Which of 9 crystals of four elements has a minimum direct gap of 2.86 eV, within 0.10 eV? The minimum direct gap is calculated for one candidate at a time with revPBE in GPAW. From earlier calculations, the mean nearest-neighbour distance of every candidate is already known:

```
candidate           mean nearest-neighbour distance (Å)
LaAl2BiO6 (R32)                                    2.04
CaHfAl2O6 (P4/mmm)                                 2.00
Al2GaSb2As (Imm2)                                  2.58
LuAl2GaO6 (R3)                                     1.96
ScAlGa2O6 (R3)                                     1.96
K2NaYF6 (Fm-3m)                                    2.40
LuAlGa2O6 (R3)                                     1.98
ScAlGaN3 (Imm2)                                    2.10
ScAlGaN3 (I4mm)                                    2.06
```

To decide which candidate to try, we use what is known about crystals of four elements. Earlier results show that those with a larger mean nearest-neighbour distance mostly have a smaller minimum direct gap.

We start with LuAl2GaO6, which gives 3.60 eV. Too high. Following the rule of thumb, we pick ScAlGaN3 (I4mm), with a larger mean nearest-neighbour distance of 2.06 Å. The result is 0.93 eV. This is too low, so the next candidate should have a smaller mean nearest-neighbour distance. We take LuAlGa2O6, whose mean nearest-neighbour distance is 1.98 Å. It gives 3.17 eV. Linear estimate: a mean nearest-neighbour distance of about 1.99 Å. Nearest candidate left: CaHfAl2O6, with 2.00 Å. Result: 2.87 eV. No further crystals need to be checked, because this result is within the tolerance. This crystal is the one that was looked for.